The question addressed is which strain along [010] under uniaxial stress gives AlGa2As3 (Imm2) a transverse strain of 0.41 % to within 0.04 %. The answer comes from a series of PBEsol calculations in GPAW. No runs can be made between the listed settings, which are -1.6, -0.8, +0.8 and +1.6 %.

Starting at +0.8 %, the workflow obtains -0.20 %.

It is known that a crystal that is stretched in one direction usually shrinks across it. With the value so far too low, the workflow continues on the side this indicates and calculates -0.8 %, which yields 0.19 %.

A straight line through the last two runs reaches the target at about -1.70 %. The nearest available setting is -1.6 %, which gives 0.39 %.

Since the result falls inside the tolerance, the search is complete after three runs.